## AgBi2S3Cl (P2_1/m): the biaxial strain in the (001) plane needed for a wanted minimum direct gap

At which biaxial strain in the (001) plane does the minimum direct gap of AgBi2S3Cl (P2_1/m) reach 1.565 eV, within 0.020 eV? I answer this with rSCAN calculations in VASP 6.6.1. I used structures that had already been relaxed with PBEsol. Runs are available at -2, -1, 0, +1 and +2 % and at no other settings.

At 0 %, the result is 1.475 eV. That is too low, and one run does not show which way to go, so I try +1 %. It gives 1.410 eV. From a straight line through the last two points, the target lies at roughly -1.4 %. I use -1 % and get 1.561 eV. This result lies within the tolerance of the target, and I stop after three runs.